### A search over the strain along [001] under uniaxial stress for the transverse strain of Ga2O3 (C2/m)

The aim of this search is to find the strain along [001] under uniaxial stress at which the transverse strain of Ga2O3 (C2/m) reaches −0.6 %, within 0.1 %. The question is answered with GFN1-xTB calculations in tblite. The calculations are possible at the settings -2.4, -1.2, +1.2 and +2.4 % and at no others.

Starting at +1.2 %, the calculation returns −0.3 %. So far the value is too high. Since a crystal that is stretched in one direction usually shrinks across it, the next setting should lie on the side that corrects this, and +2.4 % was chosen. It gave −0.6 %. This is within the tolerance, and the search ends here after two runs.